## CdZnS2 (P-4m2): search over strain along [100] under uniaxial stress for a target volume per atom

I am searching for the strain along [100] under uniaxial stress that brings the volume per atom of CdZnS2 (P-4m2) to 22.44 Å³, within 0.02 Å³. Each run is a PBE calculation in GPAW. The settings open to me are -4.5, -3, -1.5 and 0 %, and nothing else.

Starting at 0 %, I get 22.87 Å³. Result is too high. From physics, stretching a crystal usually gives it more volume. Next I ran -1.5 %, and it gave 22.73 Å³. A straight line through the last two runs reaches the target at about -4.6 %. The nearest setting available is -4.5 %, which gives 22.43 Å³. Good enough: the result is within tolerance, and I made three runs in total.